PdPt3Si3Ge (Pm): steering its density with the biaxial strain in the (100) plane

For PdPt3Si3Ge (Pm), the goal is a density of 11.46 g/cm³, with a tolerance of 0.03 g/cm³. The setting to vary is the biaxial strain in the (100) plane, and each run is a PBEsol calculation in VASP. The available runs cover 0, +1.5, +3 and +4.5 % and nothing in between.

At +4.5 %, the first calculation yields 11.08 g/cm³. It is known that stretching a crystal usually lowers its density. With the current value too low, the search moves to +1.5 % and obtains 11.47 g/cm³.

The value meets the target of 11.46 g/cm³ within the tolerance. The search is complete after two runs. To hit 11.46 g/cm³ exactly, interpolation between the runs suggests a setting of about +1.58 %.